The aim is to find the strain along [111] under uniaxial stress at which the volume per atom of AlCu3 (Fm-3m) reaches 12.227 Å³, within 0.006 Å³. This is determined by calculations with r2SCAN in GPAW. No settings other than -0.5, 0, +0.5 and +1 % are accessible to calculation.

Starting at +1 %, the calculation gives 12.268 Å³. At this stage the result was too high. It is known that stretching a crystal usually gives it more volume. Accordingly, the search moved to 0 %, where the calculated value was 12.192 Å³. A linear estimate from the last two runs places the target near +0.46 %. The closest available setting is +0.5 %, which gives 12.230 Å³. This result lies within the tolerance, and the search ended.